### Identification of a crystal with a specified ionisation energy among sheets that contain antimony

It is asked which of 10 sheets that contain antimony has an ionisation energy of 5.600 eV, within 0.070 eV. The ionisation energy is calculated with r2SCAN+D3(BJ) in GPAW for one candidate at a time.

Earlier calculations provide the band gap for every candidate. These values are collected in the following table.

```json
[
  {"candidate": "Sb2S3", "form": "3 layers", "band gap (eV)": 1.52},
  {"candidate": "Sb2Te3", "form": "single layer", "band gap (eV)": 0.92},
  {"candidate": "BiSbS2I2", "form": "2 layers", "band gap (eV)": 1.95},
  {"candidate": "Sb4Se3S3", "form": "2 layers", "band gap (eV)": 1.23},
  {"candidate": "SbBr3", "form": "4 layers", "band gap (eV)": 2.95},
  {"candidate": "SbPO4", "form": "single layer", "band gap (eV)": 5.04},
  {"candidate": "BiSb5Te9", "form": "single layer", "band gap (eV)": 0.94},
  {"candidate": "Ge3Sb2O9", "form": "single layer", "band gap (eV)": 4.75},
  {"candidate": "BiSb3Te2Se4", "form": "single layer", "band gap (eV)": 1.13},
  {"candidate": "AgSbP2Se6", "form": "single layer", "band gap (eV)": 1.62}
]
```

Among sheets that contain antimony, earlier results indicate that the ionisation energy is mostly higher where the band gap is larger. The candidates are selected with this in mind.

As the first candidate, Sb4Se3S3 is taken. Its ionisation energy comes out as 5.454 eV. This result is too low, so a crystal with a larger band gap is taken next: Sb2S3, with a band gap of 1.52 eV. It gives 5.606 eV. This crystal is therefore the one that was sought, and the search ends.